**Which biaxial strain in the (10-10) plane gives MgZnCd2O4 (P3m1) the in-plane stress we want**

Here's the question. At what biaxial strain in the (10-10) plane does the in-plane stress of MgZnCd2O4 (P3m1) reach 1.745 GPa, within 0.300 GPa? We answer it with PBEsol calculations in VASP 6.6.1. The choices are -2.4, -1.2, +1.2 and +2.4 %. Those are the only settings we can run.

First run: +2.4 %. Result: 3.479 GPa. The last value was too high. We know more stretching needs more tensile stress. That tells us the side to search. +1.2 % is next, and it gives 1.718 GPa. Close enough to 1.745 GPa. We can stop.